The question is at which pressure the mean nearest-neighbour distance of Ga3AlN4 (P3m1) reaches 1.869 Å, within 0.003 Å. This is answered by calculations with PBEsol in VASP. Only a fixed set of settings can be used for the runs, namely 0, 5, 10 and 20 GPa.

At 0 GPa, a value of 1.924 Å is obtained.

The value so far is too high. Since pressure usually brings the atoms closer together, the next run uses 5 GPa, which gives 1.909 Å.

The linear estimate based on the last two points is about 18.3 GPa. Since 20 GPa is the nearest setting that can be used, it was run next and yields 1.870 Å.

That lies within the tolerance, and no further runs were needed.